Screening crystals with the hcp structure by minimum optical phonon frequency

The aim is to find, among 9 crystals with the hcp structure, one with a minimum optical phonon frequency of 131 cm⁻¹, within 3 cm⁻¹. Candidates are calculated one by one with PET-OMat-S in UPET. Known values of the mean nearest-neighbour distance, from earlier calculations:

```
candidate,mean nearest-neighbour distance (Å)
Rh,2.7010
Ni,2.4762
Zn,2.7117
Li,3.0409
Co,2.4684
La,3.7422
Re,2.7550
Ge,3.0051
Sc,3.2095
```

Earlier results for crystals with the hcp structure suggest that a larger mean nearest-neighbour distance usually comes with a lower minimum optical phonon frequency. The search uses this. For Co, the first candidate, the minimum optical phonon frequency comes out as 154 cm⁻¹. Since the value is too high, Rh is tried next for its larger mean nearest-neighbour distance of 2.7010 Å. It gives 133 cm⁻¹. The result lies within the tolerance, so this is the crystal being sought.